### A wanted lattice parameter a within a set of crystals with the spinel structure

Among 10 crystals with the spinel structure, we look for a lattice parameter a of 10.081 Å, within 0.090 Å. The lattice parameter a of each candidate is calculated in turn, with PBE in Quantum ESPRESSO. The table below lists the mean atomic mass of each candidate, which is already known.

| candidate | mean atomic mass (u) |
|---|---|
| MgIn2O4 | 45.4 |
| MgAl2O4 | 20.3 |
| Co2SiO4 | 30.0 |
| LiTi2Te4 | 87.6 |
| Al2HgS4 | 54.7 |
| Na2WO4 | 42.0 |
| MnGa2O4 | 36.9 |
| MgGa2O4 | 32.5 |
| K2WO4 | 46.6 |
| LiNi2S4 | 36.1 |

Among crystals with the spinel structure, a higher mean atomic mass has mostly gone with a larger lattice parameter a in earlier results. This tells us where to look first.

The search starts at MnGa2O4, and the lattice parameter a we obtain is 8.536 Å.

That is too low, so we turn to a crystal with a higher mean atomic mass: Al2HgS4, with 54.7 u. It gives 10.401 Å.

A straight line through the last two results puts the target at a mean atomic mass of about 51.6 u. Of the candidates left, K2WO4 comes nearest, with 46.6 u, and it gives 10.081 Å.

This crystal is the one we were looking for, since its result lies within the tolerance of the target.